### Which of the crystals of three elements has the elastic constant C11 I was after

The question is which of 12 crystals of three elements has an elastic constant C11 of 172.9 GPa, within 10.0 GPa. I calculated the elastic constant C11 one candidate at a time with PET-OMAD-S in UPET 0.3.1.

Earlier calculations give the volume per atom of each candidate, listed in the table below.

```
candidate  structure  volume per atom (Å³)
CaCrS4      I4_1/amd                 23.57
Ge2SnPb3        P3m1                 33.62
ScAl2N3        I-4m2                 11.64
Ca2ZnP2       I4/mmm                 25.04
ZnSnP2         I-42d                 22.28
CaAl2Te4       P-42m                 35.72
WPbSe4        I4_1/a                 27.88
TiNbC2      I4_1/amd                 10.47
K4PbTe3       I4/mcm                 35.42
LiAlC       P6_3/mmc                 11.80
Ta3SiC4        P-43m                 12.97
K2PtBr4       P4/mmm                 33.10
```

Among crystals of three elements, a larger volume per atom has mostly gone with a lower elastic constant C11 in earlier results. I relied on that when picking candidates.

The first candidate is Ge2SnPb3, and its elastic constant C11 comes out as 52.2 GPa. That is too low. The next candidate has a smaller volume per atom. It is Ca2ZnP2, at 25.04 Å³, and it gives 82.9 GPa. The value is too low, so ZnSnP2 is tried next for its smaller volume per atom of 22.28 Å³. It gives 100.2 GPa. A straight line through the last two results puts the target at a volume per atom of about 10.68 Å³. Of the candidates left, TiNbC2 comes nearest with 10.47 Å³, and it gives 548.5 GPa. Since the value is too high, the next choice is Ta3SiC4, whose volume per atom is larger at 12.97 Å³. The result is 291.2 GPa. Going through my results again, the search rule says the crystal I want should have a volume per atom somewhere from 12.97 Å³ to 22.28 Å³. I checked the candidates I haven't run yet, and none of them lands there. The closest value I have is 100.2 GPa, for ZnSnP2, so I'll leave the search at that.